The volume per atom of CuSbBr4 (P2/m) as a function of pressure

The task is to find the pressure at which CuSbBr4 (P2/m) has a volume per atom of 25.0 Å³, to within 0.1 Å³. The calculations use LDA in VASP. The calculations can be set up for the following settings and no others: 0, 1, 2 and 4 GPa.

We start at 0 GPa and obtain 26.2 Å³.

It is known that pressure lowers the volume per atom. The value so far is too high, so the next run uses 2 GPa, with a result of 25.0 Å³. The deviation from the target of 25.0 Å³ is within the tolerance, so no further runs are needed.